For ZrHfSe4 (single layer), we search for the biaxial strain in its plane that gives a film height of 3.044 Å within 0.006 Å, calculating each setting with PET-MAD-S 1.6 in UPET 0.3.1. Keep in mind that calculations are available only at 0, +1, +2 and +3 %, so the answer has to be one of these settings.

We start at +3 % and obtain 3.005 Å. A value that is too low at an extreme setting leaves only one direction open. Accordingly, +1 % was examined next, and it gave 3.078 Å. Drawing a straight line through the last two results, we expect the target at about +1.9 %. The nearest setting we can use is +2 %, and it gives 3.042 Å. That is close enough to the target of 3.044 Å, and the search ends after three runs.